This search concerned the share of Ga replaced by Al needed for GaPO4 (P3_121) to reach a formation energy of -2.4452 eV/atom, within 0.0200 eV/atom. The formation energy was calculated with PBE, using SIESTA 5.4.2. Runs were possible at 0, 33.3, 66.7 and 100 % and at no intermediate or further settings.

At 33.3 %, the first run gave -2.1219 eV/atom. Too high a value had been obtained, and with only one run the direction was unclear. At 100 %, the second run gave -2.4554 eV/atom. That value was close enough to -2.4452 eV/atom, and no further runs were made. In total the search took two runs.